## Finding a crystal with a given band gap among crystals of three elements

We search 11 crystals of three elements for one with a band gap of 3.1 eV. A deviation of up to 0.1 eV is accepted. Each candidate is calculated in turn with HSE06 in VASP. All structures had already been relaxed with PBE. This is a different method from the one used for the values. The following table gives one known value per candidate, the mean atomic mass.

| candidate | structure | mean atomic mass (u) |
|---|---|---|
| Ga4BiSb3 | P-43m | 106.6 |
| VAg3O4 | C2/c | 54.8 |
| CrFeO3 | R3c | 31.2 |
| ScAlBi2 | R3m | 122.5 |
| CuSbSe2 | Pnma | 85.8 |
| In3AsP2 | C222_1 | 80.2 |
| In3As2P | I-4m2 | 87.5 |
| Na2ClF | P4/mmm | 25.1 |
| PbB2C2 | I4/mcm | 50.6 |
| ScIn3O6 | R-3 | 48.5 |
| CsNaTe | P4/nmm | 94.5 |

For crystals of three elements, earlier results link mean atomic mass and band gap. When the mean atomic mass is higher, the band gap is mostly smaller. This guides the search. We start with ScAlBi2. The calculation gives 0.8 eV. Since the result is too low, the next candidate has a lower mean atomic mass. It is CuSbSe2, whose mean atomic mass is 85.8 u. The calculation gives 1.3 eV. The result is too low. The search moves to a lower mean atomic mass. The next candidate is PbB2C2, at 50.6 u. It yields 0.0 eV. The value for PbB2C2 went away from the target. This contradicts the rule of thumb. The mean atomic mass is only part of the picture. The search goes on from here. Since the result is too low, the next candidate has a lower mean atomic mass. It is Na2ClF, whose mean atomic mass is 25.1 u. The calculation gives 6.8 eV. A linear estimate from the last two results points to a mean atomic mass of about 39.0 u. The closest remaining candidate is CrFeO3, with 31.2 u. Its result is 3.1 eV. This crystal meets the target within the tolerance. No further candidates are needed.